**A crystal with a set minimum direct gap, sought among crystals that contain bismuth**

Using PBE in Quantum ESPRESSO, we calculate the minimum direct gap of one candidate after another from 11 crystals that contain bismuth until one comes within 0.06 eV of 1.70 eV. The table below lists the volume per atom of each candidate, taken from earlier calculations.

| candidate | structure | volume per atom (Å³) |
|---|---|---|
| Ba2TaBiO6 | C2/m | 16.07 |
| Au2BiAsO8 | C2 | 17.38 |
| Ba2Bi2O5 | P2_1/c | 19.83 |
| Sc2AlBiO6 | R32 | 12.51 |
| TiZnBi2O6 | P4mm | 14.01 |
| GaBiO3 | cubic perovskite | 11.86 |
| TaPb2BiO6 | Fm-3m | 15.85 |
| BiF3 | Fm-3m | 12.08 |
| TlBiSeS | C2/m | 29.20 |
| BiS2 | C2/m | 25.47 |
| ZrCoBi | half-Heusler | 20.04 |

Since earlier results for crystals that contain bismuth show the minimum direct gap mostly to be smaller when the volume per atom is larger, the candidates are chosen with this in mind.

We start with BiS2. Its minimum direct gap is 1.30 eV.

Since the value falls short of the target, the next candidate should have a smaller volume per atom. This is ZrCoBi, at 20.04 Å³, which yields 1.69 eV.

Since this agrees with 1.70 eV, the crystal sought has been found, after two runs.